We search for the biaxial strain in the (0001) plane that gives MgZnO2 (P3m1) a mean nearest-neighbour distance of 2.0346 Å within 0.0008 Å. The mean nearest-neighbour distance is calculated with RPBE in SIESTA. Only the settings 0, +0.8, +1.6 and +2.4 % are available for calculation.

Run 1 is at 0 % and gives 2.0239 Å. The search has so far given a value that is too low. We used the fact that stretching a crystal usually moves its atoms apart to choose the next setting. That setting is +0.8 %. The result is 2.0303 Å. A straight line through the last two runs reaches the target at about +1.34 %. The nearest available setting is +1.6 %, which gives 2.0349 Å. The deviation from 2.0346 Å is within the tolerance. In total, the search took three runs.